Finding the biaxial strain in the (110) plane at which CsRb2ScF6 (I4/m) reaches a target minimum direct gap

For CsRb2ScF6 (I4/m), the biaxial strain in the (110) plane giving a minimum direct gap of 5.89 eV within 0.01 eV is located with LDA calculations in GPAW 26.7.0. The calculations use structures previously relaxed with r2SCAN. The accessible settings are limited to -2.4, -1.2, 0, +1.2 and +2.4 %.

The first run, at -1.2 %, gives 6.04 eV. This exceeds the target, and a single point does not show which way to move. A run at -2.4 % gives 6.07 eV. The last step went the wrong way, so the next run is at 0 %, on the other side. It gives 5.99 eV. A linear estimate from the last two runs puts the target at about +3.0 %. The nearest setting available is +2.4 %, which gives 5.81 eV. From a straight line through the last two results, the target lies at about +1.3 %. We run at +1.2 %, the nearest setting available, and obtain 5.90 eV. This is within tolerance of the target, and the search ends.